Tuning the band gap of MgO (wurtzite) by varying the strain along [1-100] under uniaxial stress

The task is to find the strain along [1-100] under uniaxial stress that gives MgO (wurtzite) a band gap of 3.388 eV within 0.008 eV. Each run is a PBEsol calculation in FLEUR. The set of possible settings is fixed: -2.4, -1.6, -0.8 and 0 %.

The first run, at 0 %, gives 3.371 eV. The first result, taken at the outermost setting, was under the target. The search can only move one way from there, so -1.6 % followed, giving 3.446 eV. Since the results at -1.6 % and 0 % bracket the target, I ran -0.8 % next, which lies between them. It gives 3.411 eV. Neither -0.8 % nor 0 % gets within the tolerance of the target value 3.388 eV, although the target lies between their results and no setting lies between them. 0 % is nearer, at 3.371 eV. Linear interpolation between the two gives about -0.34 %.